The aim was to find the pressure at which the density of NiAuSi4 (P4/mmm) reached 6.682 g/cm³, within 0.020 g/cm³. This was determined by calculations with PET-OMat-S in UPET. Only the settings 0, 1.5, 3, 4.5 and 6 GPa were open to calculation.

A first calculation at 0 GPa yielded 6.359 g/cm³. It was known that pressure raises the density. As the value was too low, 1.5 GPa was chosen next, and it gave 6.443 g/cm³.

A linear estimate from the last two runs gave about 5.8 GPa, and the calculation was therefore made at 6 GPa, the nearest setting, yielding 6.691 g/cm³. This met the tolerance, and the search stopped after three runs.